I look for a longitudinal speed of sound of 3.22 km/s, within 0.04 km/s, among 10 crystals that contain mercury. Each candidate is calculated separately with PET-OMat-S+D3(BJ) in UPET. The mean nearest-neighbour distance of every candidate is already known from earlier calculations. I list them here.

```
candidate    structure  mean nearest-neighbour distance (Å)
Cd2HgTe3         I-4m2                                2.828
HgCdTe2           P3m1                                2.830
Cd2HgSe3          P3m1                                2.657
Hg6TeS5             C2                                2.581
Zn3HgSeS3           Pm                                2.381
ZnHgSe2             Cm                                2.511
ZnHg2Se3         I-4m2                                2.571
MgZn3Hg2Se6       P31m                                2.499
Lu2HgS4         spinel                                2.587
Cd4HgSe5          Imm2                                2.654
```

Previous results for crystals that contain mercury link mean nearest-neighbour distance and longitudinal speed of sound. Those with a larger mean nearest-neighbour distance mostly have a lower longitudinal speed of sound, and I choose on that basis. I begin with Zn3HgSeS3 and get a longitudinal speed of sound of 4.25 km/s. The result is above the target, so the next pick has a larger mean nearest-neighbour distance. That is Cd2HgSe3, with 2.657 Å, and it gives 3.25 km/s. This crystal fits, which ends the search.